**Finding the thickness of a film with (11-20) faces that gives Be2Cd2TeS3 (P3m1) a chosen ionisation energy**

Our task is to find the thickness of a film with (11-20) faces for which the ionisation energy of Be2Cd2TeS3 (P3m1) comes to 5.62 eV, allowing a deviation of 0.04 eV. The calculations are done with PBEsol in GPAW 26.7.0. Before these calculations, the structures had been relaxed with another method, PBE. Keep in mind that the search is limited to the settings 3.9, 5.9, 7.8 and 9.8 Å, because runs can only be carried out at these.

The first run, at 7.8 Å, gives 5.42 eV. The value is below the target. With only one point we cannot yet say in which direction to move, so we try 9.8 Å next and get 5.14 eV. Since the result moved further from the target, we switch to the other side and run at 5.9 Å, which yields 5.63 eV. That is close enough to the target of 5.62 eV, and no further runs were needed. In total the search took three runs.

The table below lists every run described above, in the order in which it was made.

| thickness (Å) | ionisation energy (eV) |
|---|---|
| 7.8 | 5.42 |
| 9.8 | 5.14 |
| 5.9 | 5.63 |